For AgBiP2Se6 (single layer), the task is to tune the biaxial strain in its plane until the minimum direct gap is 1.597 eV to within 0.006 eV. The calculations were done with PBE in the unnamed code. Only -3, -1.5, 0, +1.5 and +3 % are available as settings for the runs, so intermediate values can't be checked directly.

Starting at -1.5 %, the result is 1.575 eV. The value is below the target, but a single run doesn't show the direction. A second run at -3 % gives 1.596 eV. This one is inside the tolerance, which ends the search.